At which thickness of a film with (10-10) faces does the density of states near the Fermi level of MnNiTe2 (P-3m1) come to 0.56 states/eV per atom, within 0.01 states/eV per atom? Calculations with PBEsol in SIESTA answer the question. Runs exist only at the following settings: 3.5, 6.9, 10.4 and 13.9 Å.

The search begins at 13.9 Å, which gives 0.52 states/eV per atom. The search opens at the extreme setting, and the result falls short of the target. Settings on one side are all that is left, and the next run, at 10.4 Å, yields 0.56 states/eV per atom. This lies within the tolerance, so the search stops.